The task is to find the share of Cl replaced by I at which CsPbCl3 (cubic perovskite) has a formation energy of -1.612 eV/atom, within 0.020 eV/atom. For this, calculations are made with r2SCAN in GPAW. Runs are restricted to a fixed set of settings, namely 0, 33.3, 66.7 and 100 %.

A value of -1.318 eV/atom is found in the first run, which is made at 100 %. The first run was made at an end of the range, and the value obtained was too high. Only the settings on one side therefore remain, so 66.7 % is tried next. It gives -1.461 eV/atom.

If a straight line is drawn through the last two results, the target is reached at about 32 %. The run is made at the nearest available setting, 33.3 %, and gives -1.601 eV/atom. The result is close enough to the target, -1.612 eV/atom, and no further runs are needed. In total, three runs were made.